The search covers 12 crystals that contain silicon. For each candidate, UPET calculates the shear modulus with PET-OMAD-S. The target is 204 GPa, with a tolerance of 5 GPa. For each candidate, the volume per atom is already known from earlier calculations. The table shows these values.

```
candidate           volume per atom (Å³)
Si4Ge4SnC (Cm)                     19.50
W2SiC (P-6m2)                      12.34
Pd2Pt2SiGe3 (I4mm)                 15.28
Ti3TaSi4 (Pm)                      14.59
Si2Ge3Sn (I-4m2)                   23.44
FeSi (P2_13)                       10.66
SiGe2Pb (Cm)                       25.90
Si7Sn (R3m)                        21.60
TiPt6Si2 (P-62m)                   14.71
SiGe4SnPb2 (I-4)                   27.88
Si3Ge3N8 (R-3m)                     9.07
ZrBeSi (P6_3/mmc)                  14.24
```

Among crystals that contain silicon, a larger volume per atom mostly goes with a lower shear modulus. The search uses this to choose the next candidate.

Si2Ge3Sn is calculated first. It gives 32 GPa. The value is too low. Si3Ge3N8 is calculated next, because its volume per atom of 9.07 Å³ is smaller. The result is 207 GPa. This crystal is the one that was looked for. The search ends here.